A search over the pressure for a target volume per atom of HfN (rock salt)

The question is this. At which pressure does the volume per atom of HfN (rock salt) reach 11.586 Å³, within 0.009 Å³? Calculations with PBE in VASP 6.6.1 will answer it. Only the settings 0, 1.5, 3 and 4.5 GPa can be computed. Values between them are not available.

A first calculation at 0 GPa yields 11.651 Å³. The current value is too high. We recall that pressure lowers the volume per atom. This points to 1.5 GPa as the next setting, and the calculation gives 11.588 Å³. This is within the tolerance. No further run is needed.